For SiC (R3m), we looked for the pressure at which the lattice parameter a was 3.051 Å, give or take 0.002 Å. We ran PBEsol in VASP at one setting after another. We could only run calculations at 0, 2, 4, 6 and 8 GPa, so we limited the search to these settings.

We began with a run at 0 GPa, which gave 3.081 Å. We were too high at this stage. Since pressure usually shortens the lattice parameters, we moved to 2 GPa, on the side that should correct this. That run gave 3.072 Å.

From the last two points, a straight line gave about 6.7 GPa for the target. The nearest available setting was 6 GPa. It gave 3.054 Å. The direction was right and the step too small. A run further on, at 8 GPa, gave 3.046 Å. The search ended without a setting that worked. The target of 3.051 Å lay between the results for 6 GPa and 8 GPa, which were neighbours among the available settings, but neither result was within the tolerance. The closer one was 6 GPa, with 3.054 Å. A straight line between the two results reached the target at about 6.7 GPa.